To find the pressure at which the lattice parameter a of Be4I5Br3 (P1) comes to 6.6721 Å within 0.0100 Å, we ran r2SCAN+D3(BJ) calculations in GPAW 26.7.0. The possible settings were 0, 0.5, 1 and 1.5 GPa, and runs were restricted to these.

A first run was made at 0.5 GPa and gave 6.8111 Å. Because pressure usually shortens the lattice parameters and the last result was too high, the next setting followed directly: 1 GPa. Its run gave 6.7291 Å. Drawing a straight line through the last two results put the target near 1.35 GPa. The closest setting we could use was 1.5 GPa. It gave 6.6654 Å. This was within the tolerance, so the search ended after three runs.